**Screening crystals of three elements for a chosen minimum direct gap**

Here 10 crystals of three elements are screened for a minimum direct gap of 3.1 eV, with a tolerance of 0.1 eV, by calculating one candidate after the other with r2SCAN in VASP. The geometries used here come from an earlier relaxation with PBEsol. Each candidate comes with a known mean atomic mass, listed here.

| candidate | structure | mean atomic mass (u) |
|---|---|---|
| Ca5Se4O | I4/mmm | 53.23 |
| TiSn3O8 | Pmmm | 44.33 |
| ZrTiO4 | Pmn2_1 | 33.85 |
| Al5GaP6 | P31m | 32.54 |
| Be4CdSe5 | I-4m2 | 54.33 |
| Ga3SbAs2 | Imm2 | 80.13 |
| CdCN2 | I-42d | 38.11 |
| ScBiO3 | P3m1 | 60.39 |
| Pb5TeSe4 | C2/m | 147.95 |
| Al2InN3 | P3m1 | 35.13 |

The choice of candidates is guided by earlier results for crystals of three elements, in which a higher mean atomic mass has mostly gone together with a smaller minimum direct gap.

1. Starting with Ga3SbAs2, the calculation gives 0.5 eV.
2. That is too low, so the next candidate should have a mean atomic mass that is lower: ZrTiO4, with 33.85 u. It gives 3.9 eV.
3. Drawing a straight line through the two most recent results suggests a mean atomic mass near 44.74 u, so the next candidate is TiSn3O8, with 44.33 u, which yields 1.4 eV.
4. Following a linear estimate based on the last two results, a mean atomic mass near 37.20 u should hit the target. Among the candidates left, CdCN2 (38.11 u) is nearest and gives 3.2 eV.

This crystal fits the requirement, so no further candidates need to be checked.